At which biaxial strain in the (001) plane does the density of In2ICl (Amm2) equal 4.58 g/cm³, within 0.01 g/cm³? The question is answered by rVV10 calculations in the unnamed code. Results may be obtained at 0, +1.2, +2.4 and +3.6 %, but not at intermediate or other settings.

At 0 %, the first run yields 4.73 g/cm³. At this stage the result was too high. It is known that stretching a crystal usually lowers its density. Accordingly, the search moved to +1.2 %, where the calculated value was 4.65 g/cm³. Drawing a straight line through the two latest results gives about +2.3 % for the target. The run is made at +2.4 %, the nearest available setting, and yields 4.58 g/cm³. The run at +2.4 % gives 4.58 g/cm³, which meets the target. In total, three runs were made.